The question addressed here is which biaxial strain in the (001) plane gives Cs2ZrI6 (Fm-3m) an electronic permittivity of 4.93, to within 0.01. Runs are carried out with PBEsol in Quantum ESPRESSO 7.5. It should be borne in mind that the workflow permits runs at -1.6, -0.8, 0, +0.8 and +1.6 % alone.

Starting at +1.6 % yields 4.69. The first run was made at one end of the range of settings, and its value came out too low. Only settings on one side of it therefore remain, so +0.8 % was run next, giving 4.74.

Fitting a straight line to the last two results puts the target at roughly -2.24 %. The closest setting that can be used is -1.6 %, and it gives 4.93. That lies within tolerance of the target of 4.93, and the search stops after three runs.

A summary of the runs, in the order in which they were undertaken, is given in the following table.

| strain (%) | electronic relative permittivity |
|---|---|
| 1.6 | 4.69 |
| 0.8 | 4.74 |
| -1.6 | 4.93 |